Control of density in Fe4CoNi3 (P4mm) by biaxial strain in the (100) plane

The task is to determine the biaxial strain in the (100) plane at which the density of Fe4CoNi3 (P4mm) reaches 8.16 g/cm³, within 0.02 g/cm³. This is addressed by calculations with PET-OMat-S in UPET. Only the following settings can be evaluated: -1.2, 0, +1.2 and +2.4 %.

A first calculation at 0 % yields 8.45 g/cm³.

The value so far is too high. Since stretching a crystal usually lowers its density, the next run uses +1.2 %, which gives 8.31 g/cm³.

Drawing a straight line through the two most recent results gives an estimate of about +2.5 %. At +2.4 %, the nearest setting available, the value is 8.17 g/cm³.

The result agrees with the target of 8.16 g/cm³ within the tolerance, so no further runs are needed.